The task is to find the pressure giving Ge2Sn2Se3S (Pm) a minimum direct gap of 0.90 eV, to within 0.01 eV. Runs are done with r2SCAN in VASP 6.6.1. The crystal structures were relaxed beforehand with rev-vdW-DF2. Runs are possible only at 0, 1, 2, 3 and 4 GPa.

Run 1 at 0 GPa gives 1.01 eV. Since the first run, at an extreme setting, came out too high, settings on only one side are left. Next: 2 GPa, giving 0.93 eV. A straight line through the last two runs reaches the target at about 2.8 GPa. The nearest available setting, 3 GPa, gives 0.90 eV. This is within tolerance of the target, so the search ends.